Target band gap for SnBiSbTe4 (single layer): a search over strain along the line at right angles to a shortest lattice vector under uniaxial stress

The aim of this search is to find the strain along the line at right angles to a shortest lattice vector under uniaxial stress at which the band gap of SnBiSbTe4 (single layer) reaches 0.809 eV, within 0.007 eV. Each setting is checked by a calculation with LAK in VASP 6.6.1. The geometries entering the workflow had already been relaxed using PBE, not the method of the property calculations. Runs are possible only at the following settings: 0, +1, +2 and +3 %.

At 0 %, the starting point, the result is 0.872 eV.

With the starting setting at the edge of what is available and its result above the target, the search can only proceed in one direction. It moves to +2 %, where the calculation returns 0.805 eV.

This result lies within the tolerance around the target of 0.809 eV, so the search stops here after two runs.

An interpolation between the calculated points places the exact value of 0.809 eV at about +1.88 %.